## Finding the biaxial strain in the (001) plane at which BaBiClO2 (Cmcm) reaches a target effective hole mass

This search varies the biaxial strain in the (001) plane for BaBiClO2 (Cmcm) until its effective hole mass comes within 0.03 mₑ of 2.65 mₑ. Each run uses PBE+D4 in VASP 6.6.1. A prior relaxation with LDA supplies the structures used here. Runs are possible only at -2, -1, 0, +1 and +2 %.

We start at 0 % and get 2.55 mₑ. That is too low. One run does not show which way to go, so a second run follows at −2 %. It gives 2.25 mₑ. By a straight line through the two latest runs, the target falls at about +0.7 %. The closest setting, +1 %, yields 2.65 mₑ. With this result inside the tolerance, the search ends. It takes three runs in all.